The task is to find the share of Sc replaced by Al at which the formation energy of YSc4N5 (C2/m) reaches -1.5023 eV/atom, within 0.0400 eV/atom. PBEsol calculations in SIESTA provide the answer. The available runs cover 0, 25, 50, 75 and 100 % and no settings in between.

We start at 75 % and obtain -1.6514 eV/atom. That is too low, and one run does not show which way to go, so the second run uses 25 %. It gives -2.0098 eV/atom.

A straight line through the last two runs reaches the target at about 96 %. The nearest available setting is 100 %, which gives -1.5104 eV/atom. That result meets the tolerance, and the search ends after three runs.

The runs described above appear below in chronological order.

| share replaced (%) | formation energy (eV/atom) |
|---|---|
| 75 | -1.6514 |
| 25 | -2.0098 |
| 100 | -1.5104 |